The aim of this experiment is to find the thickness of a film with (110) faces at which AlAs (zinc blende) has a band gap of 0.321 eV, with a tolerance of 0.030 eV. The runs use LDA in GPAW. The geometries come from a prior relaxation with PBE, a method other than the one used for the properties. We can perform runs at 6.1, 10.1, 14.2 and 18.2 Å, but at no other settings.

The first run, at 18.2 Å, gives 0.919 eV. The value obtained at the extreme setting used first is too high. This leaves only the settings on one side to be examined, beginning with 10.1 Å, for which the calculation gives 0.774 eV.

The last step went the right way but not far enough, so the next run is at 6.1 Å, further on. It gives 0.320 eV. This value satisfies the tolerance, so the protocol stops at this point.

To close the protocol, the runs are listed below in the same order in which they were made.

| thickness (Å) | band gap (eV) |
|---|---|
| 18.2 | 0.919 |
| 10.1 | 0.774 |
| 6.1 | 0.320 |